This section asks one question. What strain along [001] under uniaxial stress gives CsSnIBr2 (Amm2) a uniaxial stress of -0.5 GPa, within 0.1 GPa? Runs with PET-MAD-S 1.6 in UPET settle it. Only the settings -2, -1, +1 and +2 % are available for runs.

A first run at +2 % gives 0.5 GPa. A value that is too high calls for a change of setting. Since more stretching needs more tensile stress, the change went toward +1 %. This gave 0.2 GPa. By a linear estimate from the last two runs, the target lies near -1.3 %. The closest setting is -1 %. Its result is -0.2 GPa. A straight line through the last two runs reaches the target at about -2.5 %. The nearest available setting is -2 %. It gives -0.5 GPa. The result lies within the tolerance. No further runs are needed.

The table below lists all runs in the order they were made.

| strain (%) | uniaxial stress (GPa) |
|---|---|
| 2 | 0.5 |
| 1 | 0.2 |
| -1 | -0.2 |
| -2 | -0.5 |